Among 14 films with (001) faces that contain oxygen, we looked for one with a band gap of 2.5 eV, within 0.1 eV. The band gap was calculated with PBE in GPAW, candidate by candidate. The mean nearest-neighbour distance of every candidate was already known from earlier calculations. Here they are.

```
candidate,crystal structure,film,mean nearest-neighbour distance (Å)
Al2O3(001),C2/m,11.0 Å,1.7852
IrO2(001),rutile,8.0 Å,1.9324
SrFePbO4(001),–,"12 Å, Pb at the surface",2.0931
ScTaO4(001),P2/c,10.3 Å,1.9421
Ti3Se2O4(001),–,"7 Å, Se at the surface",2.0471
BiVO4(001),I4_1/a,11.8 Å,1.8319
ZnO(001),rock salt,4.3 Å,2.1342
Ba2Sr3O5(001),–,"13 Å, Ba at the surface",2.5695
SrSnO3(001),Pnma,5.8 Å,2.0899
TiO2(001),Pnma,9.1 Å,1.8621
ZrGeO4(001),I4_1/a,8.0 Å,1.8577
ZrSiO4(001),I4_1/a,8.0 Å,1.7500
SnO2(001),–,"8 Å, Sn at the surface",2.0247
MnFeO2(001),I4_1/amd,4.5 Å,2.1463
```

For films with (001) faces that contain oxygen, earlier data linked mean nearest-neighbour distance and band gap. A larger mean nearest-neighbour distance mostly came with a smaller band gap. That guided which candidate we tried.

SrFePbO4(001) was calculated first. The band gap was 0.0 eV. The value fell short, so we moved to a smaller mean nearest-neighbour distance. ZrSiO4(001), at 1.7500 Å, gave 4.0 eV. A linear estimate placed the target at a mean nearest-neighbour distance of about 1.8787 Å. Among the remaining crystals, TiO2(001) was closest at 1.8621 Å. It came out at 2.5 eV. This was the one. It met the target of 2.5 eV, and the search ended after three runs.